This search looked for the biaxial strain in the (010) plane that brought the volume per atom of Al4SbAs3 (Cm) to 26.003 Å³, within 0.080 Å³, using PBEsol calculations in Quantum ESPRESSO 7.5. The calculations could be set up only at the following settings: 0, +1.5, +3 and +4.5 %.

The first run, at 0 %, gave 24.354 Å³. The last value was too low. The next setting, +3 %, was taken from the side indicated by the fact that stretching a crystal usually gives it more volume, and the run gave 25.412 Å³. A straight line through the last two runs reached the target at about +4.7 %. The nearest available setting was +4.5 %, which gave 25.987 Å³. This met the target within the tolerance. In all, three runs were made.

The table below gives the full list of runs described above, ordered as they were made.

| strain (%) | volume per atom (Å³) |
|---|---|
| 0 | 24.354 |
| 3 | 25.412 |
| 4.5 | 25.987 |